### Screening crystals that contain potassium for a given minimum direct gap

We look for a minimum direct gap of 5.00 eV, within 0.10 eV, among 14 crystals that contain potassium. Each candidate is calculated in turn with optB88-vdW in CP2K.

From previous calculations, the formation energies of the candidates are:

| candidate | structure | formation energy (eV/atom) |
|---|---|---|
| KAuCl4 | P2_1/c | -1.1585 |
| KInSe2 | P-4m2 | -0.8122 |
| KInBrCl | Amm2 | -1.5665 |
| KBiS2 | R-3m | -1.0116 |
| K2GaInS4 | I-4 | -1.1498 |
| KLiSn4Cl10 | I422 | -1.4464 |
| KLiSn4I10 | I422 | -1.0484 |
| CsKHCl | P4mm | -1.1322 |
| KLaTe2 | R-3m | -1.5773 |
| KVSe2 | C2/c | -0.9726 |
| CsKNaYCl6 | F-43m | -2.4122 |
| KLiSn4Br10 | I422 | -1.2793 |
| K2PdBr3Cl | Amm2 | -1.5051 |
| KCaBi | P4/nmm | -0.7820 |

Earlier results for crystals that contain potassium show that those with a higher formation energy mostly have a smaller minimum direct gap. This guides the choice of the next candidate.

The first candidate is K2PdBr3Cl, with a minimum direct gap of 0.91 eV.

Since the value lies below the target, we take CsKNaYCl6, whose formation energy is lower at -2.4122 eV/atom. Its result is 5.04 eV.

This crystal is the one that was looked for, so the search stops here.